**Search among crystals with the rock-salt structure for a target net spin moment per atom**

Among 11 crystals with the rock-salt structure, one with a net spin moment per atom of 0.95 μB, within 0.09 μB, was sought. Candidates were calculated one after another with LDA in CP2K. For reference, the candidates' densities of states near the Fermi level from earlier calculations were as follows.

\begin{tabular}{lr}
\hline
candidate & DOS within 0.2 eV of the Fermi level (states/eV per atom) \\
\hline
MnAs & 0.559 \\
FeO & 0.576 \\
VSe & 1.657 \\
VS & 1.239 \\
NiCl & 0.833 \\
FeTe & 2.111 \\
MnO & 0.509 \\
NiO & 0.891 \\
MnS & 0.575 \\
MnTe & 0.641 \\
CoO & 1.768 \\
\hline
\end{tabular}

Among crystals with the rock-salt structure, a higher density of states near the Fermi level had mostly gone with a smaller net spin moment per atom in earlier results. The search used this as a guide, within crystals with the rock-salt structure only. First, NiCl was calculated. Its net spin moment per atom came out as 0.00 μB. Too low. A lower density of states near the Fermi level was sought, and MnO, at 0.509 states/eV per atom, gave 2.22 μB. A straight line through the two latest results set the target near a density of states near the Fermi level of 0.694 states/eV per atom, so MnTe, at 0.641 states/eV per atom, was calculated next. It gave 2.20 μB. The search ended without a match. Based on the results so far and the rule that guided the search, the wanted crystal was expected to have a density of states near the Fermi level between 0.641 states/eV per atom and 0.833 states/eV per atom, but no untried candidate fell in that range. The closest result was that of NiCl, at 0.00 μB.